There are 10 crystals that contain sodium. We need one with an effective hole mass of 5.712 mₑ within 0.100 mₑ. Each candidate is run separately with r2SCAN in VASP. Geometry relaxation was done with a different method, PBEsol, before these calculations. Earlier runs already give the band gap for all candidates. See the table.

```
candidate,structure,band gap (eV)
Na2Pd3Se4,Fddd,0.61
KNa4LiSb2,R-3m,0.83
Na2ZnPbO4,C222_1,1.19
KNa4AuSb2,R-3m,0.65
RbNaTiO3,C2/c,4.08
NaCrO2,C2/m,2.62
Na9SbP2,Immm,1.23
NaV4SbO12,P-1,1.48
Cs2NaBiF6,Fm-3m,5.56
NaNbSe2,P6_3/mmc,0.71
```

Earlier results for crystals that contain sodium show that a larger band gap mostly goes with a larger effective hole mass. This guides the choice.

We start with KNa4LiSb2. Result: 0.483 mₑ.

Too low, so we look for a larger band gap. Cs2NaBiF6 has 5.56 eV. It gives 5.712 mₑ.

That matches the target of 5.712 mₑ. This is the crystal sought.